## Determination of the biaxial strain in the (001) plane at which In4SeSO4 (Pmmm) attains a target density

The question addressed was at which biaxial strain in the (001) plane the density of In4SeSO4 (Pmmm) attains 6.134 g/cm³, within 0.010 g/cm³. It was answered by PBEsol calculations performed with VASP. No runs can be carried out except at -1, 0, +1 and +2 %.

The starting point was 0 %, for which 6.064 g/cm³ was found.

So far the result is too low. It is known that stretching a crystal usually lowers its density. Accordingly, -1 % is chosen as the next setting, and 6.136 g/cm³ is obtained.

The tolerance is met, and the search is concluded with two runs in total.

By interpolation between the runs, exactly 6.134 g/cm³ would be reached at about -0.97 %.